A target transverse speed of sound among crystals of space group Cmmm

The candidates are 10 crystals of space group Cmmm. The goal is a transverse speed of sound of 5.05 km/s, within 0.05 km/s. Each candidate is calculated separately with rigid-ion Morse in LAMMPS 22 Jul 2025. Earlier calculations give the mean nearest-neighbour distance for every candidate. They are listed below.

| candidate | mean nearest-neighbour distance (Å) |
|---|---|
| GeSn3O8 | 1.9624 |
| TiSiO4 | 1.8408 |
| SnSiO4 | 1.8422 |
| TiGeO4 | 1.9065 |
| Sr3Zr2SnO9 | 2.2208 |
| Zr2TiSiO8 | 1.8955 |
| BaCa2Ti3O9 | 2.0938 |
| TiSnO4 | 1.9713 |
| Ba2SrSn3O9 | 2.2186 |
| Ba4SrZr5O15 | 2.2644 |

Earlier results for crystals of space group Cmmm show that those with a larger mean nearest-neighbour distance mostly have a lower transverse speed of sound. This guides the choice of candidates.

Candidate one is GeSn3O8. It yields 4.32 km/s.

The value falls short of the target. A crystal with a smaller mean nearest-neighbour distance is chosen next: TiSiO4, at 1.8408 Å. It gives 5.58 km/s.

Fitting a straight line to the last two results gives a mean nearest-neighbour distance of about 1.8919 Å. Of the candidates left, Zr2TiSiO8 is closest, with 1.8955 Å. It yields 5.04 km/s.

The sought crystal has been found. No further candidates are checked.